Search among crystals that contain silicon for a target electronic permittivity

Target: an electronic permittivity of 8.3, within 0.5. Candidates: 10 crystals that contain silicon. Method: PBEsol in Quantum ESPRESSO, one candidate per run. Previous calculations provide the following minimum direct gap for the candidates.

```
candidate              minimum direct gap (eV)
Si4PbC5 (I-4)                            2.347
TiSi3C4 (Amm2)                           1.611
MgSiAs2 (Pna2_1)                         1.529
TiSi4GeN8 (F-43m)                        3.126
SiO2 (Fd-3m)                             5.494
Ge2SiN4 (Imma)                           2.321
ZrPtSi (half-Heusler)                    1.872
Si3N4 (I-43d)                            4.156
HfPdSi (half-Heusler)                    1.466
Si3SnO8 (P2/m)                           2.995
```

The choice of the next candidate follows a trend from earlier results for crystals that contain silicon: where the minimum direct gap is larger, the electronic permittivity is mostly lower.

The calculation for MgSiAs2 comes first and yields 10.2. Above target, so the next candidate is ZrPtSi, with a larger minimum direct gap of 1.872 eV. It gives 16.1. ZrPtSi moved the value away from the target. The minimum direct gap is therefore not the only factor, and the search continues. Since the value is above the target, the search moves to a larger minimum direct gap. Si3N4, at 4.156 eV, yields 4.7. Fitting a straight line to the last two points places the target near a minimum direct gap of 3.435 eV. TiSi4GeN8, with 3.126 eV, is nearest among those left and yields 6.8. By a linear estimate, the target corresponds to a minimum direct gap of about 2.390 eV. Among the remaining crystals, Si4PbC5 at 2.347 eV is closest. It gives 8.6. This matches 8.3 within the tolerance. The search ends here.